The minimum direct gap of crystals that contain aluminium: a screening for a specified value

The question is which of 9 crystals that contain aluminium has a minimum direct gap of 1.509 eV, within 0.070 eV. The minimum direct gap is calculated for one candidate at a time with PBE in GPAW. The underlying structures are those obtained from an earlier relaxation with PBEsol. The candidates are listed below together with their mean atomic mass, which is known in advance.

| candidate | mean atomic mass (u) |
|---|---|
| AlIn2AsP2 (I-4m2) | 65.58 |
| Al2GaN3 (Cm) | 27.62 |
| Al2In3As2P3 (Cm) | 64.12 |
| AlAgAs2P2 (C2) | 57.77 |
| AlGaIn2Te6 (P1) | 109.19 |
| AlGaInN3 (Cmc2_1) | 42.26 |
| GaAlN2 (P4/mmm) | 31.18 |
| AlGa4InN6 (Cm) | 42.06 |
| MgAlGa3CdO8 (R3m) | 35.78 |

For crystals that contain aluminium, the minimum direct gap is mostly smaller where the mean atomic mass is higher, according to earlier results. This relation informs the selection.

Beginning with Al2In3As2P3, the calculation yields a minimum direct gap of 1.008 eV. As the value is too low, a candidate with a lower mean atomic mass is selected, namely AlAgAs2P2, with 57.77 u. Its result is 1.250 eV. Joining the last two results by a straight line places the target near a mean atomic mass of 50.97 u. Among the candidates left, AlGaInN3 (42.26 u) is the closest, and its calculation yields 1.463 eV. This lies within the tolerance, and the crystal is accordingly the one being looked for.